# Which of the crystals that contain lead has the longitudinal speed of sound we want

The task is to find, among 13 crystals that contain lead, a crystal with a longitudinal speed of sound of 8.556 km/s, to within 0.100 km/s, calculating one candidate at a time with PBEsol in VASP 6.6.1.

The earlier calculations give us the volume per atom of every candidate, as the table shows:

| candidate | volume per atom (Å³) |
|---|---|
| SiPb (zinc blende) | 29.632 |
| HgPbS2 (P4/mmm) | 22.973 |
| Sr2HfPbO6 (P4/mmm) | 14.375 |
| CdPb3Te4 (R-3m) | 31.700 |
| Si5Sn2Pb (Cmm2) | 25.352 |
| CdPb2S3 (P-3m1) | 23.586 |
| LiAgPbN2 (P-4m2) | 14.779 |
| NaPb3 (P4/mmm) | 28.476 |
| Ba2SnPbO6 (P4/mmm) | 14.961 |
| PbSb2O6 (P-31m) | 14.692 |
| NaLi2Pb (Heusler) | 20.936 |
| SrPbO3 (Imma) | 14.841 |
| Si4PbC5 (I-4) | 11.535 |

So, going by earlier results for crystals that contain lead, a larger volume per atom mostly means a lower longitudinal speed of sound, and that is how the candidate is chosen.

Beginning with PbSb2O6, we get a longitudinal speed of sound of 4.879 km/s. We're below the target, so we pick Si4PbC5, whose volume per atom of 11.535 Å³ is smaller. That gives 8.520 km/s. So the search stops here, since this crystal is the one we were after, found after two runs.